Among 8 crystals of four elements, which one has a minimum direct gap of 3.398 eV (within 0.070 eV)? We compute candidates singly with PBEsol in VASP 6.6.1.

Earlier calculations give the volume per atom of each candidate, as the following table lists.

```
candidate    structure  volume per atom (Å³)
Mg2AlTlBr8        Cmmm                28.896
ScAlGa2O6           P1                10.811
MgZn2SeS2        I-4m2                21.362
HgPb2SeS2         P3m1                24.691
Cd2SiH2O5         Imm2                13.929
Li2H2SO             Pm                10.690
Mg2Zn2CdTe5       Imm2                31.323
Ca2TaBiO6         Pmm2                16.309
```

For crystals of four elements, earlier results link a larger volume per atom mostly to a smaller minimum direct gap. We pick candidates with this in mind.

1. The first candidate is Ca2TaBiO6, and its minimum direct gap comes out as 1.995 eV.
2. Since the value is too low, we choose Li2H2SO, with a smaller volume per atom of 10.690 Å³, and obtain 3.442 eV.

That matches the target 3.398 eV within the tolerance, and the search stops at this crystal after two runs.